For Li2InSn (Heusler), the pressure giving a minimum optical phonon frequency of 98.2 cm⁻¹, within 2.0 cm⁻¹, was sought. The runs used PET-OMAD-S in UPET. Runs were available for 0, 2, 4, 6 and 8 GPa, and only for these.

At 0 GPa, the starting point, the result was 82.0 cm⁻¹. Next came 2 GPa, which gave 91.4 cm⁻¹. It was chosen because the first run, made at an extreme setting, had given a value that was too low, leaving settings on one side only.

A straight line through the last two runs reached the target at about 3.4 GPa. The nearest available setting was 4 GPa, which gave 99.4 cm⁻¹. The result lay within the tolerance of the target, so no further runs were made.